To find at which biaxial strain in the (0001) plane the density of CsMgCl3 (P6_3/mmc) comes to 3.091 g/cm³, within 0.010 g/cm³, we ran calculations with PBE in GPAW. Runs are possible at -4.5, -3, -1.5 and 0 % and at no other setting.

A first run at 0 % gives 2.921 g/cm³. So far the result is too low. It is known that stretching a crystal usually lowers its density, and this points to -3 % as the next setting. That run gives 3.088 g/cm³. This is within the tolerance, so the search ends here after two runs.